The question considered here is which share of Pt replaced by Ru gives Pt (fcc) a lattice parameter a of 3.77 Å, to within 0.01 Å. It is answered with LDA calculations carried out in GPAW 26.7.0. The set of settings at which calculations were possible is limited to 0, 25, 50, 75 and 100 %.

The search begins at 100 %, where the value obtained is 3.74 Å. A value that is too low at an extreme setting leaves only one direction open. Accordingly, 75 % was examined next, and it gave 3.77 Å. The result is therefore within the tolerance, and the search concludes.